Finding a crystal among crystals of three elements that has the wanted band gap

We looked for a crystal with a band gap of 0.743 eV, give or take 0.070 eV, among 8 crystals of three elements. Candidates were calculated one by one with LDA in FLEUR. Before these calculations, all structures had been relaxed with HSE06.

The mean atomic mass is already known for every candidate and is listed below.

```
candidate         mean atomic mass (u)
GaCuS2 (I-42d)                      49
InAsO3 (R3m)                        48
TiSiO4 (I-4m2)                      23
GaAuS2 (I-42d)                      83
MgWN2 (P6_3/mmc)                    59
Mg3CdS4 (P-43m)                     39
AlB2N3 (P-4m2)                      15
BaHfN2 (P4/nmm)                     86
```

In earlier results for crystals of three elements, the ones with a higher mean atomic mass have mostly had a smaller band gap. We use this to pick the next candidate. We start with GaAuS2, which gives 0.000 eV. Too low. We move to a lower mean atomic mass and try GaCuS2 (49 u), which gives 0.699 eV. That matches the target of 0.743 eV, so the search ends here.